We search for the share of Nb replaced by Zr that sets the mean nearest-neighbour distance of Ta3Nb3Sn2 (Pmm2) to 2.7325 Å within 0.0030 Å. Each run uses PET-MAD-S 1.6 in UPET. Calculations are available only at 0, 33.3, 66.7 and 100 %.

Our first run uses 100 % and returns 2.7662 Å. The first run used a setting at one end of the range and gave a value that is too high. Only settings on one side remain. The next run therefore uses 33.3 %, which gives 2.7335 Å. The target, 2.7325 Å, is thus met within the tolerance. In total the search took two runs.